### Finding the biaxial strain in its plane that gives YCl (single layer) the wanted density of states near the Fermi level

For YCl (single layer), we search for the biaxial strain in its plane that gives a density of states near the Fermi level of 1.68 states/eV per atom within 0.02 states/eV per atom, calculating each setting with PBEsol in VASP. Keep in mind that calculations are available only at -1.2, 0, +1.2 and +2.4 %, so the answer has to be one of these settings.

Starting at 0 %, we find 1.56 states/eV per atom.

This is too low, and one run does not tell us which way to go. A second run at +1.2 % gives 1.68 states/eV per atom.

The target is met within the tolerance, and the search is complete.